Which biaxial strain in the (11-20) plane brings the mean nearest-neighbour distance of W4MoAs4C (P3m1) to 2.447 Å, give or take 0.002 Å? Runs with r2SCAN in GPAW settle it. The available runs cover -2.25, -1.5, -0.75 and 0 % and nothing in between.

Starting from 0 %, the calculation gives 2.461 Å. So far the result is too high, and stretching a crystal usually moves its atoms apart. That points the search toward -0.75 %, where the value becomes 2.447 Å. This lies close enough to the target to end the search.